## A worked example: biaxial strain in the (0001) plane and the band gap of BiSbTeSe2 (R3m)

Here we search for one setting. What biaxial strain in the (0001) plane brings the band gap of BiSbTeSe2 (R3m) to 0.37 eV? We accept any result within 0.01 eV. The runs use GPAW 26.7.0 with PBE+D3(BJ). The answer must come from the settings we can actually run. Those are -1.2, 0, +1.2 and +2.4 %, and only those.

First try: 0 %. This gives 0.34 eV. We are too low, and one point says nothing about the slope. Next we run at +2.4 %, and get 0.27 eV.

A linear estimate gives about -1.0 %. We pick -1.2 %, the closest available setting. The run gives 0.37 eV. That meets the tolerance. No further runs are needed.

All runs are collected in the following table. They appear in the order in which they were done.

\begin{tabular}{lr}
\hline
strain (\%) & band gap (eV) \\
\hline
0 & 0.34 \\
2.4 & 0.27 \\
-1.2 & 0.37 \\
\hline
\end{tabular}